## Finding the biaxial strain in the (001) plane at which Hf2TiS6 (C2/m) reaches a given strain normal to the plane

Using PBE+D3(BJ) in VASP, we search for the biaxial strain in the (001) plane at which the strain normal to the plane of Hf2TiS6 (C2/m) lies within 0.08 % of 0.33 %. Only the settings -2, -1, +1 and +2 % are open to calculation, so the search proceeds over this list alone.

Starting at +2 %, we find -0.81 %.

At this stage the value is too low. It is known that a crystal that is stretched in a plane usually gets thinner across it, and so the setting -1 % should bring the value closer to the target. The run gives 0.36 %.

This falls within the tolerance, and with it the search ends after two runs in all.

Interpolation between the calculated points puts the setting for exactly 0.33 % at roughly -0.92 %.